The strain along [001] under uniaxial stress is sought at which ScAlO3 (Cm) has an effective hole mass of 3.057 mₑ (tolerance 0.030 mₑ). Runs are done with PBE in CP2K. The crystal structures were relaxed with PBEsol beforehand. Calculations are restricted to the settings -3.6, -2.4, -1.2 and 0 %.

Run 1 at 0 %: 3.220 mₑ.

Setting -2.4 % was chosen next. The first run, at the end of the available range, had given a value above the target, which leaves only settings on one side. The run with -2.4 % gives 2.808 mₑ.

The last two runs, joined by a straight line, point to roughly -0.9 %. Run at -1.2 %: 3.047 mₑ.

-1.2 % gives 3.047 mₑ, which is within tolerance. The search is complete after three runs.